Problem: find the biaxial strain in the (0001) plane at which the minimum optical phonon frequency of PdTe2 (CdI2 type) reaches 68 cm⁻¹ within 1 cm⁻¹. The minimum optical phonon frequency is calculated with PBEsol in GPAW 26.7.0. Only the settings -0.8, 0, +0.8 and +1.6 % can be computed.

Starting at 0 %, the result is 77 cm⁻¹. This is too high. A single run does not show the direction of change, so a second run is made at +1.6 %, giving 69 cm⁻¹. The result lies within the tolerance, so the search ends here.